This section determines the thickness of a film with (001) faces at which MgZn2 (C2/c) has a density of states near the Fermi level of 0.268 states/eV per atom, within 0.005 states/eV per atom, using r2SCAN in VASP 6.6.1. For this search, the permitted settings are 4.8, 7.2, 9.6 and 12.1 Å and no others.

With the first setting, 12.1 Å, the value is 0.254 states/eV per atom. Because the opening run already used the outermost setting and came out too low, the search could move in one direction only. The next run used 7.2 Å, with the result 0.300 states/eV per atom. With the target bracketed by 7.2 Å and 12.1 Å, the run at 9.6 Å follows, giving 0.267 states/eV per atom. The target of 0.268 states/eV per atom is met within the tolerance, and no further runs are needed.